Of 10 crystals that contain nitrogen, one is sought whose Fermi velocity is 6.4 ×10⁵ m/s, within 0.2 ×10⁵ m/s. Runs use r2SCAN+D3(BJ) in the unnamed plane-wave code, one candidate after another.

The table lists the volume per atom for each candidate, taken from earlier calculations.

```
candidate	volume per atom (Å³)
MoN (I4/mmm)	11.470
ZnGeN2 (P-6m2)	12.571
NbN (NiAs type)	10.539
WMoN2 (P-3m1)	9.912
TiNbCN (P4/mmm)	10.325
ZnSnN2 (P-6m2)	14.548
ZrMoN2 (P-3m1)	10.958
MoN (WC type)	9.974
MoN (zinc blende)	12.287
CdSiN2 (P-6m2)	12.585
```

Among crystals that contain nitrogen, a larger volume per atom has mostly gone with a lower Fermi velocity in earlier results. The search uses this as a guide, within crystals that contain nitrogen. Starting with ZnGeN2, the result is 3.5 ×10⁵ m/s. That is too low, so next comes a crystal with a smaller volume per atom: MoN (WC type), at 9.974 Å³. It gives 6.5 ×10⁵ m/s. This is the crystal that was looked for, so the search ends here.